Search among 13 films that contain strontium for an ionisation energy of 4.455 eV within 0.200 eV, calculating one candidate at a time with HSE06@PBE in GPAW 26.7.0. Geometries come from an earlier relaxation with PBEsol.

The table gives the band gap of each candidate, taken from earlier calculations.

```json
[
  {"candidate": "SrHfO3(100)", "crystal structure": "I4/mcm", "film": "5.7 Å", "band gap (eV)": 5.09},
  {"candidate": "SrSb2O6(10-11)", "crystal structure": "P-31m", "film": "10.5 Å", "band gap (eV)": 3.91},
  {"candidate": "SrZnNF(100)", "crystal structure": "P4/nmm", "film": "3.7 Å", "band gap (eV)": 2.00},
  {"candidate": "Sr3As4(010)", "crystal structure": "Fdd2", "film": "13.3 Å", "band gap (eV)": 1.19},
  {"candidate": "SrWO4(001)", "crystal structure": "I4_1/a", "film": "11.8 Å", "band gap (eV)": 6.25},
  {"candidate": "SrMoSnO6(11-20)", "crystal structure": "P312", "film": "8.0 Å", "band gap (eV)": 3.37},
  {"candidate": "SrCdSbF(100)", "crystal structure": "P4/nmm", "film": "4.4 Å", "band gap (eV)": 0.89},
  {"candidate": "CsSrBr3(001)", "crystal structure": "Pnma", "film": "8.1 Å", "band gap (eV)": 5.30},
  {"candidate": "SrCa2F6(10-10)", "crystal structure": "P-3m1", "film": "13.6 Å", "band gap (eV)": 7.71},
  {"candidate": "SrCa3O4(010)", "crystal structure": "C2/m", "film": "3.4 Å", "band gap (eV)": 3.58},
  {"candidate": "SrS(110)", "crystal structure": "–", "film": "8 Å, Sr at the surface", "band gap (eV)": 3.21},
  {"candidate": "BaSrSn2S4(010)", "crystal structure": "–", "film": "12 Å, Sr at the surface", "band gap (eV)": 2.37},
  {"candidate": "SrBrF(100)", "crystal structure": "P4/nmm", "film": "8.4 Å", "band gap (eV)": 5.45}
]
```

Among films that contain strontium, a larger band gap has mostly gone with a higher ionisation energy in earlier results. The choice follows this. Beginning with Sr3As4(010), the result is 3.707 eV. The value lies below the target, and a candidate with a larger band gap is taken: SrZnNF(100) (2.00 eV), which gives 3.953 eV. By a straight line through the last two points, the target lies near 3.65 eV in band gap. SrCa3O4(010) (3.58 eV) is nearest and gives 4.833 eV. The last two results, joined by a straight line, reach the target at a band gap of approximately 2.90 eV. The next candidate is therefore SrS(110) (3.21 eV), giving 4.890 eV. SrS(110) moved away from the target, against the rule of thumb, so band gap is not all that counts. The search continues. To bring the result down, BaSrSn2S4(010) was tried, having a smaller band gap of 2.37 eV. It gives 4.416 eV. This crystal meets the target of 4.455 eV within tolerance. Search ends.